I was looking for one among 12 crystals with the rock-salt structure that contain selenium with an elastic constant C11 of 194.0 GPa, to within 4.0 GPa. Each candidate was calculated in turn in UPET 0.3.1 using PET-OMAD-S.

Earlier calculations had given the mean nearest-neighbour distance for every candidate, listed below.

| candidate | mean nearest-neighbour distance (Å) |
|---|---|
| MgSe | 2.72 |
| CuSe | 2.52 |
| GeSe | 2.78 |
| CdSe | 2.82 |
| LuSe | 2.80 |
| SrSe | 3.10 |
| YSe | 2.84 |
| BaSe | 3.28 |
| PbSe | 3.05 |
| NiSe | 2.45 |
| CaSe | 2.93 |
| SnSe | 2.97 |

In earlier results for crystals with the rock-salt structure that contain selenium, the elastic constant C11 was mostly lower when the mean nearest-neighbour distance was larger, which I used to pick the next candidate.

The search began with GeSe, for which I got 170.5 GPa.

That was too low, so I took a crystal with a smaller mean nearest-neighbour distance next: MgSe, with a mean nearest-neighbour distance of 2.72 Å. It gave 124.7 GPa.

The step to MgSe led away from the target, against expectation, so the mean nearest-neighbour distance did not tell the whole story. The search continued. Since the value was too low, I went for NiSe, with a smaller mean nearest-neighbour distance of 2.45 Å. It came out at 258.5 GPa.

From a linear estimate based on the last two results, the target corresponded to a mean nearest-neighbour distance of roughly 2.58 Å. The closest remaining candidate was CuSe, at 2.52 Å, which gave 195.2 GPa.

With this crystal inside the tolerance, the search was complete after four runs.